For LiNbO3 (R3c), the question is which pressure brings the lattice parameter a to 5.186 Å, within 0.010 Å. This is answered by calculations with PBE in GPAW. Runs are limited to 0, 4, 8 and 16 GPa, and no intermediate settings are available.

At 4 GPa, the starting point, the result is 5.130 Å. So far the value is too low. It is known that pressure usually shortens the lattice parameters. The search therefore moves to 0 GPa, which gives 5.193 Å. This lies within the tolerance, and the search is complete after two runs in total. The interpolated setting for exactly 5.186 Å is about 0.44 GPa.